In this exercise we ask at which strain along [1-100] under uniaxial stress the uniaxial stress of Fe2TeSe (P-6m2) reaches 1.4 GPa, within 0.3 GPa. We answer the question with SevenNet-l3i5 calculations in SevenNet. Keep in mind that runs are available only at -3, -1.5, +1.5 and +3 %, so the answer has to be one of these values.

Our first run is at -3 %, and it comes out at -3.2 GPa. Since the value is too low and more stretching needs more tensile stress, there is no need to test settings on the other side. The next run, at +1.5 %, produces 1.6 GPa. That is close enough to the target of 1.4 GPa, and the search stops after two runs.